We seek the strain along [001] under uniaxial stress for which the mean nearest-neighbour distance of SiGeSn2 (Pm) equals 2.5289 Å within 0.0008 Å. The calculations are done with r2SCAN using VASP. Runs were possible only at the settings -3, -2, -1 and 0 %.

At 0 %, the calculation yields 2.5400 Å.

The value obtained so far is too high. Since stretching a crystal usually moves its atoms apart, the search moves to -2 %. This run gives 2.5289 Å.

The result is within the tolerance. No further runs are needed.